From a set of 8 arsenic-doped crystals, a crystal with a substitution energy of 5.85 eV is sought, with a tolerance of 0.20 eV. The substitution energy is computed for one candidate at a time using LDA in VASP.

The table below lists the previously calculated change in volume per atom for each of the candidates.

| candidate | crystal structure | defect | change in volume (%) |
|---|---|---|---|
| AgAu2Sn | P-6m2 | As-doped, cell of 32 atoms | −1.1 |
| Si2GeSn | P3m1 | As-doped, cell of 32 atoms | 0.1 |
| AlN | wurtzite | As-doped, cell of 36 atoms | 4.8 |
| Si3Ge5 | P3m1 | As-doped, cell of 32 atoms | 0.4 |
| LiTaO3 | R3c | As-doped, cell of 40 atoms | 2.4 |
| Ge3Sn | Pmn2_1 | As-doped, cell of 32 atoms | −0.8 |
| AlGaPN | P3m1 | As-doped, −1% biaxial strain in the (0001) plane, cell of 32 atoms | 0.4 |
| Hg3Te2Se | P3m1 | As-doped, cell of 24 atoms | −0.8 |

Earlier results for arsenic-doped crystals show that those with a larger change in volume per atom mostly have a higher substitution energy. This relation is used to guide the choice of candidates.

For As-doped Ge3Sn, the first crystal considered, the calculation gives 0.28 eV. This is too low, so a crystal with a larger change in volume per atom is chosen next: As-doped AlN, with a change in volume per atom of 4.8 %. It gives 5.79 eV. This crystal meets the criterion, and no further candidates need to be examined.